Search among crystals of space group P3m1 that contain carbon for a crystal with a given mean nearest-neighbour distance

Calculations with RPBE in VASP were run on one candidate at a time to find which of 9 crystals of space group P3m1 that contain carbon had a mean nearest-neighbour distance of 2.19 Å, within 0.01 Å.

Values of mean atomic mass, available in advance for all candidates, are listed here.

```
candidate	mean atomic mass (u)
Ta3WC2	125.12
HfSiC2	57.65
TaWC	125.60
Si3Sn2C3	44.71
TiSiC2	24.99
ZrSiC2	35.83
HfV5CN5	42.94
Ta3NbC2	109.96
Ta3VC2	102.97
```

Among crystals of space group P3m1 that contain carbon, a higher mean atomic mass had mostly gone with a larger mean nearest-neighbour distance in earlier results, and the choice was guided by this. The first calculation, for HfV5CN5, gave 2.11 Å. The result was below the target, so the next candidate had a higher mean atomic mass. This was HfSiC2 (57.65 u), which gave 2.00 Å. The result for HfSiC2 moved away from the target, against the rule of thumb, so mean atomic mass was not all that counted. The search continued. To bring the value up toward the target, Ta3WC2 was taken next for its higher mean atomic mass of 125.12 u. The result was 2.18 Å. This crystal was within the tolerance of the target, and the search ended after three runs.